Using PBE in the unnamed plane-wave code, we search for the strain along [001] under uniaxial stress that gives ZrTi7N4 (Amm2) a maximum zone-centre phonon frequency without LO shift of 680.1 cm⁻¹, within a tolerance of 3.0 cm⁻¹. Only the settings -3, -2, -1 and 0 % can actually be computed here.

We start at 0 % and get 617.5 cm⁻¹.

We started at the edge of the range and landed too low. From here the search can only go one way, so we try -1 %. This gives 627.5 cm⁻¹.

Right direction, too small a step. Going on to -2 % gives 653.6 cm⁻¹.

A linear estimate from the last two points puts the target near -3.0 %, so we run at -3 %, the closest setting, and get 680.1 cm⁻¹.

That meets the target, so we stop after four runs.

The following table gathers the runs discussed above and keeps the order in which they were run.

| strain (%) | max. phonon at Γ, no LO shift (cm⁻¹) |
|---|---|
| 0 | 617.5 |
| -1 | 627.5 |
| -2 | 653.6 |
| -3 | 680.1 |